Finding the biaxial strain in the (001) plane that gives Ba2NbSnO6 (P4/mmm) a chosen density

The biaxial strain in the (001) plane is varied until the density of Ba2NbSnO6 (P4/mmm), calculated with MACE-MPA-0 in MACE 0.3.16, lies within 0.01 g/cm³ of 6.62 g/cm³. The choice is limited to -1.5, -0.75, 0, +0.75 and +1.5 %, since runs are possible only there.

The first result, at 0 %, is 6.55 g/cm³. So far the result is too low, and stretching a crystal usually lowers its density. The search therefore continues with -1.5 %, giving 6.69 g/cm³.

A straight line through the last two runs reaches the target at about -0.75 %. The nearest available setting, -0.75 %, gives 6.62 g/cm³. This meets the target of 6.62 g/cm³ within the tolerance after three runs.